Calculations with SCAN in GPAW were used to find at which biaxial strain in the (0001) plane the volume per atom of Ga2AsP (R3m) came to 22.28 Å³, within 0.05 Å³. The settings open to the runs were limited to -1, 0, +1 and +2 %.

The starting point was 0 %, where the value came out as 21.63 Å³. The value so far was too low. Since stretching a crystal usually gives it more volume, the next run used +1 %, which gave 21.97 Å³.

A linear estimate from the last two runs put the target at about +1.9 %, so the next run was at +2 %, the closest setting available. It gave 22.31 Å³. That value was close enough to 22.28 Å³, and the search stopped there, having taken three runs.